Question: which of 8 crystals of space group Pmmm has a net spin moment per atom of 1.08 μB, within 0.02 μB? The net spin moment per atom is calculated for one candidate at a time, with PBE in FLEUR. Relaxation of the structures was done separately, with LDA, before the runs listed here. Earlier calculations give the density of states near the Fermi level of each candidate:

| candidate | DOS within 0.2 eV of the Fermi level (states/eV per atom) |
|---|---|
| FeCoNi4Pt2 | 1.18 |
| Mn2FeCo | 1.26 |
| MnFeCo3Pt3 | 1.24 |
| MnFeCo3Ni3 | 1.13 |
| Mn2CoPd | 1.46 |
| FeNi2Pt | 1.02 |
| MnFeCo3Pd3 | 1.12 |
| Co4Ni3Cu | 1.10 |

Earlier results for crystals of space group Pmmm show that those with a higher density of states near the Fermi level mostly have a larger net spin moment per atom. This guides the choice.

1. Beginning with Mn2FeCo gives 1.60 μB.
2. To bring the value down, FeNi2Pt is chosen (density of states near the Fermi level 1.02 states/eV per atom, lower). Result: 1.08 μB.

It meets the target of 1.08 μB. This is the crystal sought.